### Selecting from crystals of space group P-4m2 by band gap

The task is to find which of 11 crystals of space group P-4m2 has a band gap of 2.79 eV, within 0.06 eV. The band gap is calculated for one candidate at a time, with WC in Elk. The geometries were taken from an earlier relaxation with PBEsol, a method different from the one used here. Each candidate's mean atomic mass is known already. These values are listed below.

```
candidate	mean atomic mass (u)
GaInAs2	83.60
MgHgSe2	95.71
HfNbO4	55.90
GaInP2	61.62
MgCdSe2	73.66
LaNbO4	49.30
AlBAs2	46.91
GaInSb2	107.02
InBSb2	92.29
GaAlN2	31.18
GaInN2	53.14
```

To decide which candidate to try, we rely on earlier results for crystals of space group P-4m2, in which those with a higher mean atomic mass mostly have a smaller band gap. HfNbO4 is calculated first, and its band gap is 0.00 eV. That is too low, so the next candidate should have a lower mean atomic mass: GaAlN2, with 31.18 u, which gives 2.77 eV. This is the crystal we were looking for, so the search ends here after two runs.